Calculations with BLYP in SIESTA serve to locate the share of O replaced by S at which ZnO (zinc blende) reaches a volume per atom of 12.8 Å³, within 0.3 Å³. Only the settings 0, 25, 50 and 75 % were available for the runs.

At 75 %, the first run yields 19.1 Å³.
With the first setting already at the limit of the range and its result too high, every remaining candidate lies on one side. Next in line is 50 %, with a result of 16.7 Å³.
A straight line through the last two runs reaches the target at about 9 %. The nearest available setting is 0 %, which gives 12.8 Å³.
That result lies close enough to 12.8 Å³, so no further run is needed.